The target is a change in volume per atom of 1.8 %, with a tolerance of 0.2 %, among 16 silver-doped crystals. Each candidate is calculated in turn with r2SCAN in VASP. From earlier calculations, the candidates have the following values of the distance to the site's neighbours.

| candidate | crystal structure | defect | mean distance to neighbours (Å) |
|---|---|---|---|
| Ba6Ni5O15 | R32 | Ag-doped, cell of 26 atoms | 2.171 |
| Al5Ni2 | P6_3/mmc | Ag-doped, cell of 28 atoms | 2.581 |
| Na2SO4 | Fddd | Ag-doped, cell of 28 atoms | 2.499 |
| La4Pb3 | I-43d | Ag-doped, cell of 28 atoms | 3.430 |
| PdTe | NiAs type | Ag-doped, cell of 32 atoms | 2.897 |
| SrMg2Sb2 | P-3m1 | Ag-doped, cell of 30 atoms | 2.893 |
| Hg2Pt | P4/mmm | Ag-doped, cell of 24 atoms | 2.859 |
| Mg | hcp | Ag-doped, cell of 36 atoms | 3.095 |
| AuPd | R-3m | Ag-doped, cell of 32 atoms | 2.837 |
| K2NaAlF6 | Fm-3m | Ag-doped, cell of 40 atoms | 2.305 |
| Au2P3 | C2/m | Ag-doped, cell of 30 atoms | 2.397 |
| MgZn2CdO4 | Amm2 | Ag-doped, cell of 32 atoms | 2.214 |
| SiGe3Sn4 | P3m1 | Ag-doped, cell of 32 atoms | 2.515 |
| Mg2Sc | P6_3/mmc | Ag-doped, cell of 24 atoms | 3.170 |
| GaCd2CuS4 | I-42m | Ag-doped, cell of 40 atoms | 2.551 |
| Ni2Ir3RuSi3 | P3m1 | Ag-doped, cell of 36 atoms | 2.689 |

The choice of candidates follows a pattern seen in earlier results for silver-doped crystals: a larger distance to the site's neighbours mostly comes with a smaller change in volume per atom. For Ag-doped SrMg2Sb2, the first candidate, the result is -0.6 %. That is too low, so a crystal with a smaller distance to the site's neighbours comes next: Ag-doped Au2P3, with 2.397 Å. It gives 0.1 %. The result falls short of the target. Moving to a smaller distance to the site's neighbours, the next candidate is Ag-doped Ba6Ni5O15 (2.171 Å), which gives 3.8 %. The last two results, joined by a straight line, point to a distance to the site's neighbours near 2.293 Å. Next is Ag-doped K2NaAlF6, whose distance to the site's neighbours of 2.305 Å is the closest remaining. The result is 3.3 %. After four runs, the search ends without a match. Judging from the computed results and the search rule, the distance to the site's neighbours of the wanted crystal is expected to lie between 2.305 Å and 2.397 Å. No remaining candidate has a distance to the site's neighbours in that interval. The closest result was that of Ag-doped K2NaAlF6, with 3.3 %.